Which strain along [100] under uniaxial stress brings the volume per atom of Mg4SiGe (P4/mmm) to 21.47 Å³ within 0.04 Å³? PBE runs in VASP decide it. Choice of setting is restricted to -3, -1.5, 0, +1.5 and +3 %.

Start at 0 %, giving 21.70 Å³.

So far the value is too high. It is known that stretching a crystal usually gives it more volume, so the next run uses -1.5 % and gives 21.50 Å³. This lies within tolerance. No further runs are needed.